Target for this search: a bulk modulus of 67 GPa, within 4 GPa, among 8 crystals that contain gallium. The candidates are calculated one by one with PET-OMAD-S in UPET.

The candidates and their formation energy, as obtained in earlier calculations, are as follows.

```
candidate   structure  formation energy (eV/atom)
Y2GaSn2As        Amm2                       −0.69
Al2GaAsN2       I-4m2                       −0.59
GaInN2           P3m1                       −0.24
Ga5AsP4           R3m                       −0.38
Ga5SbAs2P2      I-4m2                       −0.28
Al2GaSbAs2         Cm                       −0.28
Sc2Al3GaN6       C2/m                       −1.36
Ga7Sb4As3          Cm                       −0.19
```

In earlier work on crystals that contain gallium, crystals with a higher formation energy have mostly shown a lower bulk modulus. The next candidate is chosen with this in mind.

1. The search began with Ga7Sb4As3. Its bulk modulus came out as 53 GPa.
2. As the value is too low, the search moved to a lower formation energy, choosing Ga5SbAs2P2 (−0.28 eV/atom). The calculation gave 65 GPa.

This identifies the crystal in question, and no further candidates were examined.